The question here is at which pressure the mean nearest-neighbour distance of WMoP2I2 (Pmc2_1) reaches 2.520 Å, within 0.001 Å, and calculations with r2SCAN+D3(BJ) in VASP 6.6.1 are used to answer it. It should be kept in mind that the available settings are restricted to 0, 1, 2 and 4 GPa, and no calculation can be performed between or beyond them.

At 0 GPa, the starting point, the result is 2.523 Å. It is known that pressure usually brings the atoms closer together. With the current value too high, this fixes the side on which the search must continue, and the run with 1 GPa returned 2.520 Å. This lies within the tolerance, and the search ends here.